To find the biaxial strain in the (0001) plane at which Fe2CoNi2 (R-3m) attains a density of 8.51 g/cm³, within 0.01 g/cm³, we performed a series of MEAM calculations with LAMMPS 22 Jul 2025. Since runs are possible only at -0.75, 0, +0.75 and +1.5 %, the answer is restricted to these values.

The search started from 0 %, which gives a value of 8.43 g/cm³.

It is known that stretching a crystal usually lowers its density. As the current result was too low, this pointed to -0.75 % as the next setting, and the run there gave 8.51 g/cm³. The run at -0.75 % meets the target with a value of 8.51 g/cm³, concluding the search after two runs.